## Finding the strain along [001] under uniaxial stress that gives Ti2Si3Ge (C222) a chosen volume per atom

At which strain along [001] under uniaxial stress does the volume per atom of Ti2Si3Ge (C222) come to 14.659 Å³? The tolerance is 0.010 Å³. To answer this, I ran PBE calculations in VASP. Runs are possible only at the following settings: -0.75, 0, +0.75 and +1.5 %.

At +0.75 %, the first run gives 14.733 Å³. So far the result is too high. Since stretching a crystal usually gives it more volume, the next setting should be 0 %. The run with 0 % gives 14.661 Å³. This is within the tolerance. The search is complete.